Which biaxial strain in the (001) plane brings the volume per atom of Si3Ge (P2/m) to 21.000 Å³, within 0.040 Å³? The answer is sought with PBEsol in GPAW. Calculations are available only at the following settings: 0, +0.8, +1.6 and +2.4 %.

The search begins at +1.6 %, with a result of 21.232 Å³.

So far the result is too high. It is known that stretching a crystal usually gives it more volume. The search therefore continues with +0.8 % and obtains 20.981 Å³.

That falls within the tolerance, which ends the search. It took two runs in total.